Minimum direct gap of La2Zr2O7 (Fd-3m) as a function of strain along [001] under uniaxial stress

At which strain along [001] under uniaxial stress does the minimum direct gap of La2Zr2O7 (Fd-3m) reach 5.551 eV, within 0.008 eV? We answer this with calculations using HSE06@PBE in GPAW. The structures used here are not relaxed with the same method. They were relaxed earlier with PBEsol. For this question, the set of allowed settings is fixed: -2.4, -1.6, -0.8 and 0 %.

At 0 %, the first run gives 5.710 eV. The result of the first run, made at the edge of the range of settings, was above the target. This leaves settings on one side only. Of these, −0.8 % is run next, with the result 5.661 eV. A linear estimate from the last two runs puts the target near −2.60 %. We use the closest available setting, −2.4 %. It gives 5.551 eV. The value is close enough to the target of 5.551 eV, so no further run is needed.